The aim is to find the biaxial strain in the (0001) plane at which WMoN2 (P-3m1) has a Fermi velocity of 7.131 ×10⁵ m/s, to within 0.020 ×10⁵ m/s. The runs use LDA in Quantum ESPRESSO 7.5. The structures come from an earlier relaxation with PBE. Keep in mind that runs are restricted to 0, +1, +2 and +3 %.

At 0 %, the result is 7.224 ×10⁵ m/s. Too high on the first run, at the edge of the range. Only one direction is left to search. With +2 %, the result is 6.998 ×10⁵ m/s.

A linear estimate from the last two points puts the target near +0.8 %. We run the closest available setting, +1 %, and get 7.135 ×10⁵ m/s. Close enough to the target of 7.131 ×10⁵ m/s. The search ends after three runs.